The task is to find the share of O replaced by S at which the lattice parameter a of MgO (rock salt) reaches 4.986 Å, within 0.080 Å. We answer it with revTPSS calculations in VASP 6.6.1. Calculations are available only at 0, 25, 50 and 100 %, so the answer has to be chosen from among these settings.

At 50 %, the first run gives a value of 4.818 Å. Since the result is too low and a single point gives no direction, a second run at 0 % is needed. It yields 4.227 Å.

The value moved away from the target. A run on the other side, at 100 %, gives 5.211 Å. No available setting meets the tolerance. The settings 50 % and 100 % are neighbours and their results bracket 4.986 Å, but both miss it by too much. The best we can offer is 50 %, which gives 4.818 Å, while linear interpolation between the two places the target at roughly 71 %.